For BP (wurtzite), we seek the share of B replaced by Al at which the lattice parameter c comes to 5.8388 Å within 0.0500 Å, using PBE calculations in the unnamed code. Calculations are available only at 0, 33.3, 50, 83.3 and 100 %, so the answer must be chosen from these settings.

At 100 %, the starting point, the result is 6.3822 Å. The opening run, at the outermost setting, returned a value that is too high. The remaining candidates all lie on one side of it, so 50 % follows, with a result of 5.8157 Å. The result is within the tolerance, which ends the search after two runs. Interpolation between the runs puts the exact value of 5.8388 Å at about 52.0 %.